The question is which strain along [001] under uniaxial stress gives NaAlH2CO5 (Imma) a uniaxial stress of -1.136 GPa, within 0.100 GPa. It is answered by calculations with PET-OMat-S, carried out in UPET. Calculations are available only at the following settings: -2, -1, +1 and +2 %.

At +2 %, the first run yields 1.190 GPa. It is known that more stretching needs more tensile stress. With the current value too high, the next run therefore uses -1 % and returns -0.703 GPa.

On a straight line through the two latest runs, the target falls at about -1.7 %. At -2 %, the nearest setting, the value is -1.381 GPa. The target of -1.136 GPa is bracketed by the neighbouring settings -2 % and -1 %, but neither result lies within the tolerance. The closest is -2 %, which gives -1.381 GPa. A linear interpolation between the two results suggests that the target would be reached at around -1.6 %. No setting is therefore selected.

The following table gives each of these runs in turn, in the order in which they were carried out.

| strain (%) | uniaxial stress (GPa) |
|---|---|
| 2 | 1.190 |
| -1 | -0.703 |
| -2 | -1.381 |